This entry searches 10 crystals that contain germanium for one whose Young's modulus is 259.8 GPa to within 9.0 GPa. Candidates are calculated one after another with SevenNet-0, using SevenNet. For each candidate the formation energy is already known from earlier calculations, and these values are collected in the following table.

<table>
<tr><th>candidate</th><th>formation energy (eV/atom)</th></tr>
<tr><td>MgGeO3 (Pnma)</td><td>-2.07</td></tr>
<tr><td>Zn3In2GeO8 (Cm)</td><td>-1.56</td></tr>
<tr><td>TiTaSiGe (Pm)</td><td>-0.57</td></tr>
<tr><td>W2MoSi5Ge (Cm)</td><td>-0.40</td></tr>
<tr><td>Ge3Sn2Pb3 (Pm)</td><td>0.20</td></tr>
<tr><td>GePb4C3 (Cm)</td><td>0.69</td></tr>
<tr><td>Ge3As4 (P6_3)</td><td>0.13</td></tr>
<tr><td>TaW3Si7Ge (Imm2)</td><td>-0.36</td></tr>
<tr><td>ZrSi2GeO8 (C2/m)</td><td>-2.44</td></tr>
<tr><td>MoSiGe (Cmcm)</td><td>-0.37</td></tr>
</table>

Among crystals that contain germanium, a higher formation energy has generally gone together with a lower Young's modulus in earlier results, which helps to decide which candidate to try. Starting with TaW3Si7Ge, the calculation gives 160.0 GPa. Since the result lies below the target, the next candidate should have a lower formation energy. The crystal Zn3In2GeO8, with -1.56 eV/atom, gives 127.8 GPa. The result for Zn3In2GeO8 moved away from the target, against the rule of thumb, so the formation energy is clearly not all that counts. The search continues nonetheless. As the result is too low, the search moves to a lower formation energy and takes ZrSi2GeO8 (-2.44 eV/atom), which comes out at 319.9 GPa. The last two results, taken on a straight line, point to a formation energy of about -2.16 eV/atom, so MgGeO3 is chosen, whose formation energy of -2.07 eV/atom is closest among those left. It gives 255.4 GPa. The value is close enough to the target of 259.8 GPa, so the search ends with this crystal.